Question: which of the 9 crystals of space group R3m has a Debye temperature of 477 K, within 5 K? The Debye temperature is calculated with Tersoff in LAMMPS 22 Jul 2025, one candidate at a time. The mean atomic mass of each candidate is already known:

```
candidate  mean atomic mass (u)
Si7Ge3                     41.4
Si13Ge                     31.3
Si3Ge7                     59.3
Si5Ge9                     56.7
Si11Ge3                    37.6
Si9Ge                      32.5
SiC                        20.0
Si9Ge5                     44.0
SiGe9                      68.2
```

Among crystals of space group R3m, a higher mean atomic mass has mostly gone with a lower Debye temperature in earlier results. The choice of candidate follows this trend.

1. First, Si7Ge3. Result: 485 K.
2. Above the target, so the choice moves to a higher mean atomic mass. Si5Ge9 (56.7 u) gives 427 K.
3. Estimate (straight line, last two results): mean atomic mass of 43.5 u. Remaining candidate closest to it: Si9Ge5, 44.0 u. Result: 476 K.

The result matches the target 477 K, so this is the crystal looked for. The search stops after three runs.